The task: find one of 11 crystals of space group P3m1 whose volume per atom is 11.810 Å³, within 0.400 Å³. We calculate candidates one by one with r2SCAN in VASP 6.6.1.

The mean atomic mass needs no new calculation. The table shows it for each candidate.

```
candidate   mean atomic mass (u)
YScGaN3                     40.9
AlGaIn6N8                   56.1
Ge5Sn2C                     76.6
Al2InN3                     35.1
LaLuO3                      72.4
V2AlCu                      48.1
Si2Ge                       42.9
In2SbAs                    106.6
NiAg2Sn                     98.3
NbWC                        96.3
TiCr3Mo4N8                  43.7
```

For crystals of space group P3m1, earlier results link the two properties: when the mean atomic mass is higher, the volume per atom is mostly larger. We choose candidates with this in mind.

The first candidate is In2SbAs. Its volume per atom comes out as 31.819 Å³. This is too high. So we pick a crystal with a lower mean atomic mass: YScGaN3, with 40.9 u. It gives 11.801 Å³. This crystal meets the target. No further calculation is needed.